To find at which biaxial strain in the (0001) plane the mean nearest-neighbour distance of SiC4 (R3m) comes to 1.6246 Å, within 0.0006 Å, we ran calculations with MACE-MPA-0 in MACE 0.3.16. The available settings are limited to -2, -1, 0, +1 and +2 %, and no runs are possible between or beyond them.

The search begins at 0 %. The result is 1.6233 Å. The value so far is too low. Since stretching a crystal usually moves its atoms apart, the next run moves to +2 %, which gives 1.6294 Å.

The target lies between the results at 0 % and +2 %, so the next run is at +1 %, between them. It gives 1.6262 Å. The target of 1.6246 Å falls between the results of neighbouring settings 0 % and +1 %. Neither of these is within the tolerance, and there is no setting in between, so the search stops here. The closer of the two is 0 %, with 1.6233 Å. On a straight line between the two results, 1.6246 Å would be reached at about +0.4 %.

For reference, all runs are collected in the following table in the order they were made.

```
strain (%)  mean nearest-neighbour distance (Å)
0                                        1.6233
2                                        1.6294
1                                        1.6262
```